For KCl (rock salt), the thickness of a film with (110) faces is varied until the ionisation energy comes within 0.008 eV of 5.730 eV, with each setting calculated in CP2K 2026.2 at the PBE level. Runs are restricted to the settings 6.8, 11.3, 15.8 and 20.3 Å.

A first calculation at 20.3 Å yields 5.761 eV. Because the first run was placed at the end of the available range and its value was too high, the search is restricted to the settings on one side. The next run uses 15.8 Å, and 5.756 eV is obtained. Since the last change brought the value closer but not yet to the target, a run at 11.3 Å, beyond the previous setting, is carried out and yields 5.735 eV. The search therefore ends, the target of 5.730 eV having been reached within the tolerance after three runs.

The runs described in this section are collected below in the sequence in which they were made.

```
thickness (Å)  ionisation energy (eV)
20.3                            5.761
15.8                            5.756
11.3                            5.735
```